Which biaxial strain in the (001) plane brings the strain normal to the plane of Ti2AlGa (Pmmm) to 1.849 % within 0.200 %? Runs with PBE in VASP answer this. The search is limited to -2, -1, +1 and +2 %. Runs at other settings are not possible.

First run: +1 %, giving -0.700 %. Because a crystal that is stretched in a plane usually gets thinner across it, a result that is too low calls for a move toward -2 %. That run gives 1.831 %. The result meets the tolerance. We stop here.